## Share of K replaced by Cs as a handle on the transverse speed of sound of KH (rock salt)

I looked for the share of K replaced by Cs that brings the transverse speed of sound of KH (rock salt) to 1.81 km/s, within 0.06 km/s, using PBEsol in VASP. Keep in mind that runs are only possible at 0, 25, 50, 75 and 100 %, so the answer has to be one of those settings.

The first run, at 25 %, gives 2.11 km/s.

Too high. With only one point it isn't clear which way to move, so I tried 75 % next and got 1.59 km/s.

A straight line through the last two runs hits the target at about 54 %. The nearest setting available is 50 %, which gives 1.79 km/s.

That's within the tolerance, so the search is done.

Here are all the runs described above, in the order I ran them:

| share replaced (%) | transverse speed of sound (km/s) |
|---|---|
| 25 | 2.11 |
| 75 | 1.59 |
| 50 | 1.79 |